The substitution energy of point defects in crystals that contain silicon: a search for a given value

Calculations with r2SCAN in VASP were made, one candidate at a time, to find which of 13 point defects in crystals that contain silicon reached a substitution energy of -0.456 eV, within 0.100 eV.

For each candidate, the change in volume per atom from earlier calculations is collected in the table below.

| candidate | crystal structure | defect | change in volume (%) |
|---|---|---|---|
| MoSi2 | P6_222 | Bi-doped, cell of 27 atoms | 4.318 |
| ZnSiAs2 | I-42d | Cd-doped, cell of 32 atoms | 1.472 |
| Si4Ge3Sn | Cm | Sb-doped, cell of 32 atoms | 0.153 |
| Ti3SiC2 | P6_3/mmc | P-doped, cell of 48 atoms | 1.888 |
| Ti4Si3Ge | Fmmm | Ni-doped, cell of 32 atoms | -1.575 |
| FePdSi4 | R-3m | Ni-doped, cell of 24 atoms | -3.288 |
| CaSi2 | R-3m | Ga-doped, cell of 48 atoms | 0.564 |
| PtSi | Pnma | Re-doped, cell of 32 atoms | -0.393 |
| SiC | zinc blende | N-doped, cell of 54 atoms | -0.527 |
| Mo3Si | Fm-3m | In-doped, cell of 32 atoms | 1.841 |
| Ta3SiGe5 | C2 | Hf-doped, cell of 27 atoms | 0.881 |
| SrAlSi | P-6m2 | Bi-doped, cell of 24 atoms | 2.535 |
| Si3GeC2 | Cm | P-doped, cell of 24 atoms | -0.109 |

Previous results for point defects in crystals that contain silicon indicated that the change in volume per atom and the substitution energy mostly rose together, with a larger change in volume per atom usually meaning a higher substitution energy. This informed the selection.

1. For the first candidate, Cd-doped ZnSiAs2, the calculation gave a substitution energy of 0.490 eV.
2. This was too high, so a crystal with a smaller change in volume per atom was tried next: Sb-doped Si4Ge3Sn, with a change in volume per atom of 0.153 %. It gave 0.630 eV.
3. With Sb-doped Si4Ge3Sn, the value moved further from the target, against expectation. This indicated that other factors besides the change in volume per atom played a part, and the search continued. As the result lay above the target, Ni-doped Ti4Si3Ge was taken next for its smaller change in volume per atom of -1.575 %, and it gave -0.501 eV.

The search therefore ended with this crystal, which came within the tolerance of the target.